For BeO (P4_2/mnm), the strain along [100] under uniaxial stress is sought at which the volume per atom comes to 7.078 Å³ (within 0.005 Å³). Calculations with PBEsol in Quantum ESPRESSO were used for this. It should be kept in mind that calculations are possible at -3, -2, -1 and 0 % and at no other settings.

A first calculation was made at 0 %, giving 7.148 Å³. The value so far is too high. Since stretching a crystal usually gives it more volume, the next run uses -2 %, which gives 7.078 Å³. The result is close enough to the target of 7.078 Å³, and two runs were needed in total.